**GaInSb2 (R3m): finding the thickness of a film with (11-20) faces that gives the wanted ionisation energy**

This entry records a search over thickness of a film with (11-20) faces for GaInSb2 (R3m). The target is an ionisation energy of 4.739 eV, within 0.020 eV, and each run is an r2SCAN calculation in the unnamed plane-wave code. The available runs cover 4.5, 6.8, 9.1 and 11.4 Å and nothing in between.

At 9.1 Å the result is 4.790 eV. The value is too high. With a single run I cannot tell the direction, so I make a second run at 4.5 Å, which gives 5.050 eV. The last step went the wrong way, so I try 11.4 Å, on the other side. It gives 4.729 eV. This lies close enough to the target of 4.739 eV, and I stopped after three runs.

The table below gives every run, in the order in which I ran them.

\begin{tabular}{lr}
\hline
thickness (Å) & ionisation energy (eV) \\
\hline
9.1 & 4.790 \\
4.5 & 5.050 \\
11.4 & 4.729 \\
\hline
\end{tabular}